# A crystal with a given formation energy among crystals of space group C2/m

Search over 14 crystals of space group C2/m for a formation energy of −1.0173 eV/atom within 0.0900 eV/atom. Method: PBEsol in SIESTA, one candidate per run. Mean nearest-neighbour distance for each candidate, from earlier calculations:

| candidate | mean nearest-neighbour distance (Å) |
|---|---|
| Ni2Pt2W | 2.5875 |
| W3MoSi8 | 2.5975 |
| HfCdO3 | 2.0631 |
| Co4Ni | 2.4372 |
| Ba2PbBiS6 | 2.7656 |
| CdSiO3 | 1.8228 |
| Ti2MoSnS8 | 2.4271 |
| Na2LiRh3O6 | 2.1170 |
| ZrHf4O10 | 2.1754 |
| GaInSe3 | 2.5855 |
| CdSnO3 | 2.0780 |
| Ta4MoC5 | 2.1829 |
| TiMo2SnTe8 | 2.7536 |
| NbV2Te6 | 2.6601 |

Guide: for crystals of space group C2/m, earlier results show a higher formation energy mostly where the mean nearest-neighbour distance is larger.

The first run, for Co4Ni, gives 0.0104 eV/atom. Above the target, so a smaller mean nearest-neighbour distance is needed: ZrHf4O10, at 2.1754 Å, gives −3.6473 eV/atom. A linear estimate places the target near a mean nearest-neighbour distance of 2.3636 Å. Of the remaining candidates, Ti2MoSnS8 (2.4271 Å) is closest and yields −0.9670 eV/atom. This matches −1.0173 eV/atom within the tolerance, so this crystal is the one looked for.